Calculations with rev-vdW-DF2 in VASP were run on one candidate at a time to find which of 12 crystals that contain sulfur had a maximum zone-centre phonon frequency without LO shift of 962.2 cm⁻¹, within 8.0 cm⁻¹. For each candidate, the mean atomic mass was known beforehand:

```
candidate        mean atomic mass (u)
ZrSnSe2S2 (Pm)                     72
SnSeS (P-3m1)                      77
GaBS2 (P-6m2)                      36
SnS (Cmcm)                         75
CdZnS2 (P-3m1)                     60
W3TeSe2S3 (Cm)                    104
CdS (NiAs type)                    72
MoS2 (R3m)                         53
MoSnS4 (P-3m1)                     57
ZrPtSe2S2 (Pm)                     85
Fe2SeS (P4mm)                      56
ZnPbSeS (P3m1)                     96
```

In earlier results for crystals that contain sulfur, a lower maximum zone-centre phonon frequency without LO shift was mostly found where the mean atomic mass was higher. This trend guided the search.

For the first candidate, SnS, the calculated maximum zone-centre phonon frequency without LO shift was 233.4 cm⁻¹. Since the last result fell short of the target, GaBS2 was tried next, as its mean atomic mass of 36 u was lower. It gave 963.1 cm⁻¹. Its result lay close enough to the target of 962.2 cm⁻¹, so this was the crystal that was looked for.